This search addresses the biaxial strain in the (001) plane at which TaWC2 (C2/m) attains a mean nearest-neighbour distance of 2.133 Å (tolerance 0.001 Å), using VASP at the PBEsol level. Calculations were restricted to -2.25, -1.5, -0.75 and 0 %.

The search is started at 0 %, where 2.155 Å is obtained. -1.5 % was tried next, because the value so far was too high and stretching a crystal usually moves its atoms apart. It gave 2.140 Å. A straight line through the last two runs reaches the target at about -2.20 %. The nearest available setting, -2.25 %, gives 2.132 Å. This result is within the tolerance, so the search was concluded.